Using PBE+D3(BJ) in ABINIT, runs at several settings of the pressure are made until the lattice parameter a of MgSnO2 (P4mm) lies within 0.01 Å of 3.87 Å. Calculations are available only at 0, 2, 4 and 8 GPa.

We start at 2 GPa, which gives 3.85 Å. So far the value is too low. The next setting, 0 GPa, is chosen on the side indicated by the fact that pressure usually shortens the lattice parameters, and it gives 3.87 Å. With 3.87 Å at 0 GPa, the target of 3.87 Å is met after two runs.